**Finding the share of Sn replaced by Al that gives SrLiSn (P6_3/mmc) its wanted density of states near the Fermi level**

The aim is to find the share of Sn replaced by Al at which SrLiSn (P6_3/mmc) attains a density of states near the Fermi level of 0.518 states/eV per atom, to within 0.030 states/eV per atom. Calculations with PBEsol in VASP 6.6.1 provide the answer. We restrict the runs to 0, 25, 50 and 75 %, and no intermediate settings are computed.

The first run, at 0 %, gives 0.228 states/eV per atom.
With the first run at the edge of the range and its value too low, every remaining candidate lies on one side. The search turns to 25 % and obtains 0.308 states/eV per atom.
The linear estimate from the last two runs points to about 91 %. We run the nearest available setting, 75 %, and obtain 0.587 states/eV per atom.
The target lies between the results at 25 % and 75 %, so the next run is at 50 %, between them. It gives 0.425 states/eV per atom.
Between the adjacent settings 50 % and 75 %, the result passes through 0.518 states/eV per atom, but neither setting comes within the tolerance. Of the two, 75 % lies closer, giving 0.587 states/eV per atom. Interpolating linearly, the target corresponds to roughly 64 %.